### Exercise: matching a shear modulus within a set of crystals of space group I4/mmm that contain nickel

Among 8 crystals of space group I4/mmm that contain nickel, we search for one with a shear modulus of 62.0 GPa within 2.0 GPa, calculating each candidate separately with SevenNet-l3i5 in SevenNet.

Earlier calculations give the following values of formation energy for the candidates.

| candidate | formation energy (eV/atom) |
|---|---|
| Co2NiAg | 0.311 |
| Al4CoNi2Pt | −0.715 |
| FeNi2 | −0.063 |
| AlNi7 | −0.215 |
| Ni2RuSi6 | −0.409 |
| CoNi4Si10 | −0.394 |
| InNi3 | −0.077 |
| Fe2Ni | −0.008 |

Among crystals of space group I4/mmm that contain nickel, earlier results show that the shear modulus is mostly higher where the formation energy is higher. This rule guides the search.

A first calculation on Al4CoNi2Pt returns 35.3 GPa. As the value falls short of the target, the next candidate should have a higher formation energy. This is CoNi4Si10, at −0.394 eV/atom, which gives 23.6 GPa. Here the rule of thumb fails: CoNi4Si10 lies further from the target, so more than formation energy matters. The search proceeds. To bring the value up, the next candidate has a higher formation energy: Co2NiAg (0.311 eV/atom). It returns 65.2 GPa. To bring the value down, Fe2Ni is calculated (formation energy −0.008 eV/atom, lower): 62.3 GPa. This is the crystal we were looking for, so the search ends.